For 16 crystals that contain mercury, the mean nearest-neighbour distance is computed candidate by candidate with PBEsol in SIESTA until one reaches 2.5763 Å within 0.0300 Å.

For guidance, the already known mean atomic mass of the candidates is tabulated below.

\begin{tabular}{lrr}
\hline
candidate & structure & mean atomic mass (u) \\
\hline
HgPb & WC type & 204 \\
Hg4SeS3 & P3m1 & 122 \\
CdHg4S5 & I-4m2 & 108 \\
K2HgO2 & I4/mmm & 62 \\
HgSnSe2 & R-3m & 119 \\
Mg3HgTe2Se2 & Pmmm & 86 \\
ZnHgSeS & P3m1 & 94 \\
InHgH2O2 & C2 & 58 \\
Zn4HgSeS4 & R3m & 67 \\
Zn3HgS4 & Pm & 66 \\
Hg4TeSeS2 & R3m & 134 \\
Zn2Cd2HgSe4S & Cm & 90 \\
HgSiBi2 & P3m1 & 162 \\
HgTe & wurtzite & 164 \\
Cu2HgPbSeS3 & Cm & 89 \\
Cr2HgS4 & spinel & 62 \\
\hline
\end{tabular}

Candidates are ordered using a trend found earlier for crystals that contain mercury, in which a higher mean atomic mass mostly goes with a larger mean nearest-neighbour distance.

The search starts with ZnHgSeS: 2.4632 Å. The last value lies below the target. Moving to a higher mean atomic mass, CdHg4S5 (108 u) is calculated, and 2.5545 Å is obtained. As this result lies within tolerance of the target value, this crystal is the one sought.